Zn5TeSe4 (I-4m2): setting the volume per atom with the biaxial strain in the (100) plane

At what biaxial strain in the (100) plane does the volume per atom of Zn5TeSe4 (I-4m2) come to 25.329 Å³, within 0.060 Å³? Calculations with SevenNet-0 in SevenNet answer this. The available settings are limited to -2, -1, 0, +1 and +2 %.

The first run, at +1 %, gives 25.032 Å³. Our current value is too low, and stretching a crystal usually gives it more volume. The search therefore moves to +2 %, which gives 25.321 Å³. That is within the tolerance, so the search ends here.